# Finding a wanted density among crystals that contain silicon

Which of 13 crystals that contain silicon has a density of 2.2 g/cm³, to within 0.2 g/cm³? We calculate the density one candidate at a time with PBEsol in VASP 6.6.1. For guidance, the table below gives the known mean atomic mass of each candidate.

<table>
<tr><th>candidate</th><th>structure</th><th>mean atomic mass (u)</th></tr>
<tr><td>Ca2AgAu3Si2S8</td><td>P2</td><td>68.22</td></tr>
<tr><td>Co3PtRu2Si3</td><td>Amm2</td><td>73.14</td></tr>
<tr><td>SnSiO4</td><td>Cmmm</td><td>35.13</td></tr>
<tr><td>CrSiPb</td><td>C2</td><td>95.76</td></tr>
<tr><td>Si5Sn</td><td>P2/m</td><td>43.19</td></tr>
<tr><td>HfTiSiGe</td><td>Pm</td><td>81.77</td></tr>
<tr><td>Mg2SiPbP4</td><td>I-4</td><td>50.97</td></tr>
<tr><td>ZnCdCu4Si2Se8</td><td>Pm</td><td>69.99</td></tr>
<tr><td>Si3Ge3Pb2C2</td><td>R3m</td><td>74.06</td></tr>
<tr><td>Ta2CrSi6</td><td>C222</td><td>64.71</td></tr>
<tr><td>ZrSi2N4</td><td>spinel</td><td>29.06</td></tr>
<tr><td>SiO2</td><td>Pna2_1</td><td>20.03</td></tr>
<tr><td>RhSi</td><td>Pnma</td><td>65.50</td></tr>
</table>

Earlier work on crystals that contain silicon shows that their densities mostly grow with their mean atomic masses, so the mean atomic mass of a candidate is a fair guide to its density.

1. First we calculate Si5Sn and obtain 3.3 g/cm³.
2. Too high, so we pick a lower mean atomic mass. For SnSiO4, with 35.13 u, we get 5.9 g/cm³.
3. This goes against the rule of thumb, since SnSiO4 moved away from the target. The mean atomic mass is clearly not the only factor, and the search goes on. We need a lower value, so we choose SiO2 with its lower mean atomic mass of 20.03 u. It gives 2.2 g/cm³.

This crystal meets the target of 2.2 g/cm³, so the search stops after three runs.